Among 8 crystals of space group P-4m2 that contain selenium, one with a minimum direct gap of 1.369 eV, within 0.050 eV, is sought. The minimum direct gap is obtained with HSE06 in VASP, one candidate per run. Earlier calculations provide the volume per atom of all candidates. They are collected in the table below.

| candidate | volume per atom (Å³) |
|---|---|
| GaAgSe2 | 24.998 |
| MgCdSe2 | 27.610 |
| HgPbSe2 | 34.633 |
| Be4Te3Se | 20.926 |
| Zn3CdSe4 | 24.515 |
| AlAgSe2 | 24.726 |
| Al3CuAs2Se2 | 22.365 |
| MgZn3Se4 | 23.889 |

The candidates are crystals of space group P-4m2 that contain selenium. For such crystals of space group P-4m2 that contain selenium, earlier results link a larger volume per atom with a smaller minimum direct gap in most cases. The choice relies on this link.

The first candidate is Be4Te3Se, with a minimum direct gap of 2.605 eV.

Since the value is above the target, a crystal with a larger volume per atom is chosen next. This is MgCdSe2 (27.610 Å³), which gives 2.461 eV.

The result is too high, so the next candidate has a larger volume per atom: HgPbSe2, at 34.633 Å³. It gives 1.341 eV.

This crystal is the one that was looked for, and the search ends here.